# The mean nearest-neighbour distance of TiAl3O6 (R3) as a function of share of Al replaced by Ga, and where it hits the target

We look for the share of Al replaced by Ga that brings the mean nearest-neighbour distance of TiAl3O6 (R3) to 1.916 Å, within 0.003 Å, calculating each setting with PBEsol in Quantum ESPRESSO. We can only run the calculations at 0, 33.3, 66.7 and 100 %.

The search opens with a run at 100 %, which gives 1.943 Å. The value from the first run, made at the extreme setting, is too high. With only one direction left, we take 66.7 % next. The result is 1.918 Å. The result matches the target within the tolerance, so we stop here.